Searching crystals that contain sodium for a given formation energy

Aim: among 9 crystals that contain sodium, find one with a formation energy of -0.523 eV/atom, within 0.080 eV/atom. Candidates are calculated one by one with AM05 in SIESTA. Earlier calculations give the mean nearest-neighbour distance of each candidate, as listed below.

\begin{tabular}{lrr}
\hline
candidate & structure & mean nearest-neighbour distance (Å) \\
\hline
NaLiHgTe2 & P-4m2 & 2.8956 \\
NaO & P-62m & 1.9531 \\
NaLiLu2O4 & I-4m2 & 2.2327 \\
NaLiNb2O6 & R3 & 1.9660 \\
Na2NiO2 & Cmc2\_1 & 2.0584 \\
NaLiBi2Te4 & I-4m2 & 3.1145 \\
Na2NiO2 & I4/mmm & 1.9540 \\
NaScBi2As2 & Pmm2 & 2.8856 \\
RbNaHI & P4mm & 2.6805 \\
\hline
\end{tabular}

For crystals that contain sodium, earlier results link a larger mean nearest-neighbour distance with a higher formation energy in most cases. That trend steers the choice of candidate.

Na2NiO2 (Cmc2_1) is calculated first and gives -1.187 eV/atom. Below the target, so the search moves to a larger mean nearest-neighbour distance. NaLiLu2O4, with 2.2327 Å, gives -2.908 eV/atom. For NaLiLu2O4, the result moved away from the target rather than towards it. Mean nearest-neighbour distance is therefore not the whole story. The search continues. Since the value is too low, NaLiBi2Te4 is chosen for its larger mean nearest-neighbour distance of 3.1145 Å. Its result is -0.485 eV/atom. The crystal matches the target of -0.523 eV/atom, so no further crystals need checking.